The biaxial strain in the (100) plane at which MgHgF4 (Cmmm) reaches a target strain normal to the plane

We look for the biaxial strain in the (100) plane that brings the strain normal to the plane of MgHgF4 (Cmmm) to -0.99 % within 0.10 %, using CHGNet 0.3.0 in the chgnet package. Runs are possible at -1.6, -0.8, +0.8 and +1.6 %, and at no other setting.

A first run at +0.8 % returns -0.54 %. The current result is too high. We use the fact that a crystal that is stretched in a plane usually gets thinner across it and choose +1.6 % as the next setting. This run gives -0.94 %. With this run the target -0.99 % is met within the tolerance. The search is complete after two runs.